We screen 12 crystals that contain gallium for a band gap of 0.43 eV, with a tolerance of 0.05 eV. Each calculation uses PBE+D3 in CP2K and treats a single candidate. Known values of the formation energy, from earlier calculations, are listed for each candidate in the table.

| candidate | structure | formation energy (eV/atom) |
|---|---|---|
| AlGa4As5 | R3m | -0.38 |
| GaIn4Sb3AsP | Cm | -0.18 |
| GaS | P-6m2 | -0.79 |
| AlGaInP3 | P3m1 | -0.43 |
| Al2Ga3Sb3P2 | Imm2 | -0.27 |
| GaAgH4O4 | P2/m | -0.99 |
| AlGa2InSb2As2 | Pm | -0.25 |
| Ga2TeSe | R3m | -0.48 |
| GaN | wurtzite | -0.57 |
| LiGaSe2 | P-3m1 | -0.82 |
| Ga4SbAs2P | P-42m | -0.31 |
| Ga2AsN | R3m | -0.12 |

Previous results on crystals that contain gallium indicate that the band gap is mostly smaller where the formation energy is higher. The search relies on this trend. Our first candidate, GaS, yields 1.34 eV. This exceeds the target. The next candidate has a higher formation energy. We choose Ga4SbAs2P, with -0.31 eV/atom, which yields 0.00 eV. A linear estimate from the last two results suggests a formation energy near -0.46 eV/atom. The closest remaining candidate is Ga2TeSe, with -0.48 eV/atom. Its result is 0.40 eV. The target, 0.43 eV, is thus met by this crystal. In total the search took three runs.